## Screening of crystals that contain arsenic by Young's modulus

To find which of 10 crystals that contain arsenic has a Young's modulus of 104.44 GPa within 2.00 GPa, calculations with PET-OMAD-S in UPET were carried out candidate by candidate. The formation energy of each candidate, as known from earlier calculations, is listed in the following table.

| candidate | formation energy (eV/atom) |
|---|---|
| AgGeAs (P4_2/mmc) | 0.3550 |
| CaAsP2 (C2/m) | -0.6153 |
| Al3GaAs2P2 (Pm) | -0.4621 |
| TaNbAs2 (Pm) | -0.0079 |
| Al7InSb7As (Cm) | -0.1390 |
| Al2Ga2In4Sb3As5 (Pm) | -0.1653 |
| AlGa2InSb2As2 (Cm) | -0.1825 |
| Bi4Sb3As (R3m) | 0.0006 |
| PdPt3As8 (R-3) | -0.4788 |
| In4SbAs2P (I-42m) | -0.1573 |

In the search, use was made of the tendency, seen in earlier results for crystals that contain arsenic, of a higher formation energy to go mostly with a lower Young's modulus.

1. First, In4SbAs2P was calculated, yielding a Young's modulus of 65.27 GPa.
2. As the value fell short of the target, Al3GaAs2P2, whose formation energy is lower at -0.4621 eV/atom, was calculated next and gave 100.35 GPa.
3. A straight line through the last two results indicates a formation energy near -0.4976 eV/atom. Among those left, PdPt3As8 (-0.4788 eV/atom) is nearest and gave 182.72 GPa.

The search for a crystal with a target of 104.44 GPa ended without success. It was inferred from the results and from the guiding rule that the formation energy of such a crystal should lie between -0.4788 eV/atom and -0.4621 eV/atom. No untried candidate was available in this range, and the closest result recorded was Al3GaAs2P2's, at 100.35 GPa.